## Which of the crystals that contain phosphorus has the wanted band gap

Our search covers 12 crystals that contain phosphorus. The target is a band gap of 2.82 eV with a tolerance of 0.06 eV. Each step is one calculation with PBE0 in VASP. The atomic positions and cell shapes had already been relaxed with PBEsol. The present calculations start from those structures.

We start from what is known. The following table lists the mean atomic mass of each candidate.

| candidate | structure | mean atomic mass (u) |
|---|---|---|
| GaInP2 | R3m | 61.6 |
| Al6Sb2As3P | C2 | 55.1 |
| In6SbAs4P | Cm | 95.1 |
| Li3P | Fm-3m | 12.9 |
| GaInSbP | R3m | 84.3 |
| Al6Sb3AsP2 | Pmm2 | 55.3 |
| AlGa4In2P7 | Imm2 | 53.7 |
| Ga2AsP | P3m1 | 61.3 |
| BP | zinc blende | 20.9 |
| Na3MnPCO7 | P2_1/m | 21.5 |
| Ga2In2SbP3 | Cmm2 | 73.0 |
| In3AsP2 | I-4m2 | 80.2 |

We can make use of earlier results for crystals that contain phosphorus. In those, the mean atomic mass and the band gap mostly move in opposite directions, so a higher mean atomic mass points to a smaller band gap.

The search opens with GaInSbP, whose band gap turns out to be 1.36 eV.

The value is below the target. We therefore choose AlGa4In2P7, which has a lower mean atomic mass of 53.7 u, and obtain 2.79 eV.

We are now within the tolerance, so this is the crystal the search was meant to find.